### Tuning the density of B2AsN (P-4m2) through the pressure

For B2AsN (P-4m2), we look for the pressure that brings the density to 4.86 g/cm³, allowing a tolerance of 0.01 g/cm³. Each run is an r2SCAN calculation in the unnamed code. We are restricted here to a fixed set of settings, namely 0, 2, 4 and 8 GPa.

A first run at 0 GPa gives a value of 4.81 g/cm³. We know that pressure raises the density. With the current value too low, this points to 4 GPa as the next setting, and the run there gives 4.90 g/cm³.

A linear estimate from the last two runs points to about 2.2 GPa. The nearest setting we can use is 2 GPa, and it gives 4.86 g/cm³. With this, the target of 4.86 g/cm³ is met within the tolerance, and we stop.